Searching films that contain ruthenium for a chosen net spin moment per atom

Among 10 films that contain ruthenium, we search for one with a net spin moment per atom of 0.21 μB, within 0.03 μB, calculating each candidate in turn with PBEsol in Quantum ESPRESSO 7.5.

Earlier work has calculated the density of states near the Fermi level for all candidates. The table lists them.

```
candidate       crystal structure                    film  DOS within 0.2 eV of the Fermi level (states/eV per atom)
Ti2Ru3O10(001)                  –  8 Å, Ti at the surface                                                        0.5
Fe3RuSi4(001)                   –  9 Å, Ru at the surface                                                        0.9
VNi2RuSi4(110)                  –   8 Å, V at the surface                                                        0.5
CoRu3(100)                   Imm2                   5.3 Å                                                        1.5
NiCu3Ru(110)                 I4mm                   7.1 Å                                                        1.1
Fe2Ni2Ru(110)                   –  8 Å, Ru at the surface                                                        1.1
CuRu3(111)             Cu3Au type                   4.3 Å                                                        1.4
Nb2Ru3O10(001)                  –  8 Å, Nb at the surface                                                        0.4
AlCoNiRu(110)               F-43m                   4.1 Å                                                        1.3
TiFeRu2(110)                    –  9 Å, Fe at the surface                                                        0.8
```

Earlier data on films that contain ruthenium suggest that the density of states near the Fermi level and the net spin moment per atom rise together: a higher density of states near the Fermi level mostly comes with a larger net spin moment per atom. The choice of candidates follows this.

For Fe3RuSi4(001), the first candidate, the calculation returns 0.15 μB.

Since the value lies below the target, we choose NiCu3Ru(110) for its higher density of states near the Fermi level, 1.1 states/eV per atom. Its result is 0.23 μB.

With that, the search finds its crystal and ends.